Among 9 crystals that contain tellurium, a crystal with a Fermi velocity of 3.0 ×10⁵ m/s, within 0.2 ×10⁵ m/s, was sought. Candidates were calculated one after another using LDA in Elk. The geometries had been relaxed with a different method, PBE+D3(BJ), prior to these calculations. Each candidate is listed below with its mean atomic mass, which was known before the search.

```
candidate,structure,mean atomic mass (u)
IrTe2,CdI2 type,149.1
TiTe2,CdI2 type,101.0
InTe,rock salt,121.2
BiTe,P6_3/mmc,168.3
VTe2,CdI2 type,102.0
ReTeS,R3m,115.3
TaTeS,R3m,113.5
NbTe2,CdI2 type,116.0
PdTe2,CdI2 type,120.5
```

Earlier results for crystals that contain tellurium showed that those with a higher mean atomic mass mostly had a higher Fermi velocity. This guided the choice of candidates.

Starting with TaTeS, the result was 2.2 ×10⁵ m/s. Since the last result fell short of the target, PdTe2 was tried next, as its mean atomic mass of 120.5 u was higher. It gave 6.8 ×10⁵ m/s. A straight line through the last two results gave about 114.7 u for the mean atomic mass at the target. The candidate left closest to this was ReTeS, at 115.3 u, and it gave 3.0 ×10⁵ m/s. Its result lay close enough to the target of 3.0 ×10⁵ m/s, so this was the crystal that was looked for.